We search 15 crystals with the cubic perovskite structure for a band gap of 4.6 eV, allowing a tolerance of 0.2 eV. Each candidate is treated individually with GPAW at the GLLB-SC level. The crystal structures entering these calculations had been optimized with r2SCAN.

The following table gives the known mean atomic mass for all candidates.

| candidate | mean atomic mass (u) |
|---|---|
| BaTiO3 | 46.6 |
| SrZrO3 | 45.4 |
| CsPbBr3 | 116.0 |
| HfPbO3 | 86.7 |
| KTaO3 | 53.6 |
| RbPbCl3 | 79.8 |
| CsPbI3 | 144.2 |
| KMgF3 | 24.1 |
| BaSnO3 | 60.8 |
| CsSnI3 | 126.5 |
| SrHfO3 | 62.8 |
| CsCdF3 | 60.5 |
| PbTiO3 | 60.6 |
| CsPbF3 | 79.4 |
| CsCaBr3 | 82.5 |

Earlier results for crystals with the cubic perovskite structure show that those with a higher mean atomic mass mostly have a smaller band gap. This tendency guides the choice of candidates. We begin with CsPbI3, for which the band gap comes out as 2.4 eV. With the result too low, CsPbBr3 is selected for its lower mean atomic mass (116.0 u). Its calculated value is 3.0 eV. The linear estimate based on the preceding two results gives a mean atomic mass of roughly 40.8 u. We therefore calculate SrZrO3 (45.4 u), the closest remaining candidate, and obtain 6.4 eV. A linear estimate from the two most recent results suggests a mean atomic mass of approximately 82.8 u. The nearest remaining candidate is CsCaBr3, with 82.5 u, which yields 8.1 eV. The result for CsCaBr3 moved away from the target, contrary to the rule of thumb, indicating that the mean atomic mass is not the only factor. The search continues. With the result too high, HfPbO3 is selected for its higher mean atomic mass (86.7 u). Its calculated value is 4.7 eV. Accordingly, this is the crystal in question, and the search ends here.